Using VASP with rMS-RPBEl, several runs were made to find the strain along [111] under uniaxial stress at which CdTe (zinc blende) has a volume per atom of 35.72 Å³, allowing a difference of 0.01 Å³. No settings other than -0.5, 0, +0.5 and +1 % can be used in the calculations.

The search starts at +0.5 %, where the result is 35.89 Å³. At this stage the value is too high. Since stretching a crystal usually gives it more volume, the search moved to 0 %, and the calculation there gave 35.80 Å³.

From the last two runs, a straight line would reach the target near −0.44 %. Since the nearest available setting is −0.5 %, the next run uses it and gives 35.72 Å³. This result is close enough to the target of 35.72 Å³, and the search stops after three runs.

The table below lists all the runs described above, in the order in which they were made.

| strain (%) | volume per atom (Å³) |
|---|---|
| 0.5 | 35.89 |
| 0 | 35.80 |
| −0.5 | 35.72 |